At which share of Pt replaced by Co does the mean nearest-neighbour distance of FeNi2Pt (Pm) reach 2.51 Å, within 0.01 Å? We answer this with r2SCAN calculations in VASP 6.6.1. Runs can be performed at 0, 33.3, 66.7 and 100 %, but not at any intermediate setting.

Our first run is at 0 % and gives 2.56 Å.

A value that is too high at an end setting leaves only one direction open. Moving that way, we try 33.3 % next and find 2.51 Å. That result meets the target of 2.51 Å within the tolerance, and we stop after two runs.